## Finding the biaxial strain in the (001) plane at which BaPtSi3 (I4mm) has the desired volume per atom

The aim is to find the biaxial strain in the (001) plane at which the volume per atom of BaPtSi3 (I4mm) comes to 18.4 Å³, within 0.1 Å³. Calculations with rMS-RPBEl in VASP are used for this. Calculations are possible at -4.5, -3, -1.5 and 0 % and at no other settings.

The initial run at 0 % gives a value of 19.5 Å³. The value obtained is too high. Physically, stretching a crystal usually gives it more volume. The search accordingly proceeds to -1.5 %, with a result of 19.2 Å³. By a linear estimate from the last two runs, the target lies near -5.5 %. The closest available setting, -4.5 %, gives 18.4 Å³. With 18.4 Å³ at -4.5 %, the target of 18.4 Å³ is met after three runs.